**Which pressure gives LaAlO3 (Imma) the lattice parameter a we want?**

We want to know at which pressure the lattice parameter a of LaAlO3 (Imma) comes to 5.3196 Å, allowing 0.0040 Å either way. SevenNet-0 calculations in SevenNet will tell us. The settings you can choose from are 0, 2, 4 and 8 GPa, and nothing in between can be run.

The calculation at 0 GPa comes out at 5.3931 Å. At this point the result is too high, and pressure usually shortens the lattice parameters. The search therefore continues with 4 GPa, which yields 5.3541 Å.

Drawing a straight line through the last two results, we expect the target at about 7.5 GPa. We run at the closest available setting, 8 GPa, and get 5.3186 Å. This is within the tolerance, so the search ends here.